**Locating the thickness of a film with (111) faces at which Mg2Sn (antifluorite) attains a prescribed mean nearest-neighbour distance**

This section follows a search for the thickness of a film with (111) faces that gives Mg2Sn (antifluorite) a mean nearest-neighbour distance of 2.8657 Å, within 0.0010 Å, the mean nearest-neighbour distance being calculated with r2SCAN in VASP 6.6.1. The calculations, however, can be carried out only at the settings 3.9, 7.8, 11.7 and 15.6 Å, and the answer must therefore be sought among these values.

Starting at 7.8 Å, one obtains 2.8733 Å. The value so far lies above the target, but one run alone does not reveal the direction in which to move, so a second is made at 11.7 Å, giving 2.8782 Å. The last step went the wrong way, so the next run is made on the other side, at 3.9 Å. It gives 2.8656 Å. The result falls within the tolerance of the target, and the search is complete after three runs.

For reference, the table below lists every run discussed so far, arranged in the sequence in which each was made.

```
thickness (Å)  mean nearest-neighbour distance (Å)
7.8                                         2.8733
11.7                                        2.8782
3.9                                         2.8656
```